Searching over the share of Si replaced by Sn for a target density in TiSi3O8 (P3m1)

Using VASP with r2SCAN, we search for the share of Si replaced by Sn at which the density of TiSi3O8 (P3m1) equals 2.2 g/cm³ within 0.1 g/cm³. Calculations can only be run at the following settings: 0, 33.3, 66.7 and 100 %.

At 0 %, the first calculation gives 1.9 g/cm³.

At the extreme setting the value is too low. With no setting further out to try, the search has to continue on the opposite side, and 66.7 % is the next candidate. Its result is 2.5 g/cm³.

From a straight line through the two most recent points, the target lies near 33 %. At 33.3 %, the nearest available setting, the result is 2.3 g/cm³.

This is within the tolerance, so the search stops here.

For reference, all of the runs are collected in the following table in the order they were made.

```
share replaced (%)  density (g/cm³)
0                               1.9
66.7                            2.5
33.3                            2.3
```